Among 13 crystals that contain phosphorus, one was sought with a transverse speed of sound of 4.4 km/s, within 0.1 km/s. The SevenNet-l3i5 calculations, run in SevenNet 0.13.0, took one candidate at a time.

The table below shows the mean nearest-neighbour distance for every candidate, taken from earlier calculations.

| candidate | mean nearest-neighbour distance (Å) |
|---|---|
| Al2Ga3AsP4 (Imm2) | 2.39 |
| In3AgP2Te2 (P-4m2) | 2.68 |
| Ga2In2SbP3 (Cm) | 2.49 |
| B4BiP3 (Amm2) | 2.03 |
| Sb2AsPO10 (C2) | 1.72 |
| Al4AsP3 (R3m) | 2.39 |
| YPO4 (I4_1/amd) | 1.69 |
| Al6GaBP8 (F-43m) | 2.24 |
| TaNb5As2P4 (Imm2) | 2.57 |
| In4BiAsP2 (R3m) | 2.65 |
| ScAlP2 (P4/mmm) | 2.59 |
| Al6As5P (P3m1) | 2.45 |
| AlGaIn4As5P (Cm) | 2.56 |

This rule held for crystals that contain phosphorus in earlier results: those with a larger mean nearest-neighbour distance mostly had a lower transverse speed of sound. It shaped the order of the search.

The calculation for TaNb5As2P4, the first candidate, gave 3.5 km/s. With the result too low, the next pick was Al6GaBP8, whose mean nearest-neighbour distance was smaller at 2.24 Å. It gave 4.2 km/s. The value was too low, pointing to a smaller mean nearest-neighbour distance. The next candidate, B4BiP3 with 2.03 Å, gave 4.3 km/s. This crystal met the target, and the search ended there.